The task is to find which of 11 crystals of space group P1 has a band gap of 0.61 eV, within 0.05 eV. The band gap is calculated for one candidate at a time, with WC in GPAW 26.7.0. The calculations use crystal structures that had already been relaxed with another method, PBE.

Each candidate's mean atomic mass is known already. These values are listed below.

| candidate | mean atomic mass (u) |
|---|---|
| Al2GaInN4 | 36.8 |
| Al5Ga4In3As12 | 69.1 |
| ZnAg2SiSe4 | 78.1 |
| In4As2PN | 81.8 |
| Si8GeSnC10 | 26.8 |
| AlGaIn6P8 | 64.6 |
| Al5Sb2AsP2 | 51.5 |
| Al5GaIn6As2P10 | 56.4 |
| AlGa2In3AsP5 | 61.7 |
| GeSnTeSe | 99.5 |
| Ta2Nb2As3P | 100.4 |

For crystals of space group P1, earlier results indicate that the mean atomic mass and the band gap mostly move in opposite directions, with a higher mean atomic mass going with a smaller band gap. We let this guide the search. The search starts with ZnAg2SiSe4, for which the result is 0.38 eV. That is too low, so the next candidate should have a lower mean atomic mass: Al5Ga4In3As12, with 69.1 u, which gives 0.49 eV. Drawing a straight line through the last two results, we expect the target near a mean atomic mass of 59.3 u. The closest remaining candidate is AlGa2In3AsP5 (61.7 u), which yields 0.62 eV. This crystal satisfies the target of 0.61 eV, which ends the search.